At which biaxial strain in the (10-10) plane does the mean nearest-neighbour distance of MgCdSe2 (R3m) reach 2.6076 Å, within 0.0010 Å? We answer this with PBE calculations in VASP 6.6.1. Only the settings -1, -0.5, 0, +0.5 and +1 % are available, so the search is limited to these values.

The search opens with a run at 0 %, which gives 2.6183 Å. The current value is too high. From physics, stretching a crystal usually moves its atoms apart. That points us to −0.5 %, and the run gives 2.6126 Å. From the last two runs, a linear estimate points to −0.94 %. Rounding to the nearest available setting, we run at −1 % and obtain 2.6072 Å. That is within the tolerance, and the search ends after three runs.